This search looked for the thickness of a film with (010) faces that brought the density of states near the Fermi level of Ni2Pd3PtSi3 (Amm2) to 0.318 states/eV per atom, within 0.004 states/eV per atom, using PBEsol calculations in VASP. Runs were possible only at 5.3, 10.6, 15.8 and 21.1 Å.

The first run, at 21.1 Å, gave 0.262 states/eV per atom. Starting from an extreme setting gave a value that was too low. With every remaining setting on one side, 15.8 Å was tried next, and the result was 0.289 states/eV per atom. The direction was right, but the target was not yet reached, so 10.6 Å came next and gave 0.321 states/eV per atom. Since this lay within the tolerance, the search was complete.

The following table records every run described above, in order of execution.

```
thickness (Å),DOS within 0.2 eV of the Fermi level (states/eV per atom)
21.1,0.262
15.8,0.289
10.6,0.321
```